This section looks for the biaxial strain in the (001) plane that brings the minimum direct gap of ZrTiPb2O6 (P4mm) to 2.350 eV within 0.030 eV. Each run is a PBEsol calculation in VASP 6.6.1. You can pick from -3, -2, -1 and 0 %, and no other settings are possible for the runs.

The first setting is 0 %, which gives 2.027 eV.

The first run used the setting at one end of the range, and its result was too low. That leaves only the settings on one side, so the next run uses −2 %, which gives 2.364 eV. That falls within the tolerance, so the search is finished.